### Finding a crystal with a given band gap among crystals that contain oxygen

The aim is to find which of 12 crystals that contain oxygen has a band gap of 3.20 eV, within 0.10 eV. The band gap is calculated with PBEsol+D3 in GPAW, one candidate at a time. The crystal structures used here had been relaxed beforehand with r2SCAN. The table below gives the known mean atomic mass of every candidate.

| candidate | structure | mean atomic mass (u) |
|---|---|---|
| SiGeO4 | Cmmm | 27 |
| In2O3 | Pnma | 56 |
| KAlGeO4 | P31c | 29 |
| RbAgO | I4/mmm | 70 |
| In4TeSeO4 | Cmmm | 73 |
| ZnGeO3 | R3c | 37 |
| Sr4Sb2O | I4/mmm | 87 |
| CaZn2O3 | I-4m2 | 36 |
| RbZn2BBr2O3 | R32 | 48 |
| Mg3ZnGe2O8 | R-3m | 29 |
| NaAgO | I4/mmm | 49 |
| BaSrTe4O12 | Amm2 | 52 |

Earlier results for crystals that contain oxygen show that those with a higher mean atomic mass mostly have a smaller band gap. This trend guides the choice of the next candidate.

We begin with RbAgO, for which the calculation gives 1.44 eV. Since the last result is too low, ZnGeO3 is chosen next for its lower mean atomic mass of 37 u. The calculation gives 1.71 eV. To raise the value toward the target, we move to a lower mean atomic mass with SiGeO4, whose mean atomic mass is 27 u. Its result is 3.16 eV. That value is close enough to the target of 3.20 eV, so this crystal is the one sought.